## Screening of crystals of four elements for a target lattice thermal conductivity at 300 K

This section describes a search among 10 crystals of four elements for a lattice thermal conductivity at 300 K of 46.9 W/(m K) (tolerance 0.3 W/(m K)). Candidates were calculated sequentially with r2SCAN in the unnamed code. For all candidates, the mean atomic mass is available beforehand, as listed below.

| candidate | mean atomic mass (u) |
|---|---|
| ZnCu2GeS4 (I-4) | 49.2 |
| Mg2Zn2CdS5 (I-4m2) | 45.2 |
| ScGaIn2O6 (P-6m2) | 44.0 |
| Tl2CuAgTe4 (I-4) | 136.3 |
| CuGeAsSe (R3m) | 72.5 |
| GaIn2SbAs2 (I-4m2) | 95.2 |
| Sc2AlIn2N5 (C2/m) | 41.7 |
| Al3GaAsP3 (Pmm2) | 39.8 |
| MgZnCd2Te4 (Amm2) | 103.1 |
| ZnCdTeSe (Pmm2) | 96.1 |

Earlier results for crystals of four elements show that those with a higher mean atomic mass mostly have a lower lattice thermal conductivity at 300 K, and this trend was used to guide the choice of candidates.

We began with Tl2CuAgTe4, obtaining a lattice thermal conductivity at 300 K of 2.5 W/(m K). The result is under the target, so we moved to Sc2AlIn2N5, a crystal with a lower mean atomic mass (41.7 u). Its value is 6.1 W/(m K). This is too low, so a crystal with a lower mean atomic mass was chosen next: Al3GaAsP3, with a mean atomic mass of 39.8 u. It gives 46.9 W/(m K). Its value matches the target of 46.9 W/(m K) within the tolerance, so this is the crystal being looked for.